Using Quantum ESPRESSO and PBEsol, we search for the biaxial strain in the (001) plane at which NbCu3S4 (P-43m) reaches a birefringence of -0.008 within 0.001. Calculations are available only at the following settings: -1.2, 0, +1.2 and +2.4 %.

The first run, at +2.4 %, gives -0.016. Since the opening run sat at an end of the available settings and fell short of the target, the search can move in one direction only. The next candidate is +1.2 %, which yields -0.008. Here the result meets the target within the tolerance, and the search is complete after two runs.